## Adjusting strain along [001] under uniaxial stress to reach a target density in CoIrRu (Imm2)

This section finds the strain along [001] under uniaxial stress at which the density of CoIrRu (Imm2) comes to 15.072 g/cm³, within 0.010 g/cm³, using calculations with PET-OMat-S in UPET 0.3.1. Calculations are available only at -2.4, -1.6, -0.8 and 0 %.

The first run, at 0 %, gives 15.004 g/cm³.

The value found up to this point is too low. Stretching a crystal usually lowers its density, so the search moves to −0.8 %, where the result is 15.069 g/cm³. That is close enough to the target of 15.072 g/cm³, and the search stops here.